The question here is at which biaxial strain in the (010) plane the density of Hf3Ta2Se8S2 (Cm) reaches 8.029 g/cm³, within 0.020 g/cm³. We answer it with PBE+D3(BJ) calculations in VASP 6.6.1. The calculations are restricted to the following settings: -1, 0, +1 and +2 %.

A first calculation at 0 % gives a value of 7.902 g/cm³.
With the value too low, the choice of the next setting follows from the fact that stretching a crystal usually lowers its density. Accordingly, -1 % is tried next, and it yields 8.040 g/cm³.
The result is close enough to the target of 8.029 g/cm³, and the search stops after two runs.
Between the runs, the interpolated setting for exactly 8.029 g/cm³ is about -0.92 %.